Search over pressure for a target mean nearest-neighbour distance of Al2Cu5Pt (R-3m)

For Al2Cu5Pt (R-3m), the pressure was sought at which the mean nearest-neighbour distance equalled 2.445 Å to within 0.001 Å. The mean nearest-neighbour distance was calculated with r2SCAN using VASP 6.6.1. The calculations were restricted to 0, 2, 4 and 6 GPa, and no other settings were available.

Starting at 4 GPa, the calculation gave a value of 2.454 Å.

The current value was too high, and because pressure usually brings the atoms closer together, the search turned to the side this implied. At 6 GPa the result was 2.445 Å.

As this was within the tolerance, the search stopped at that point.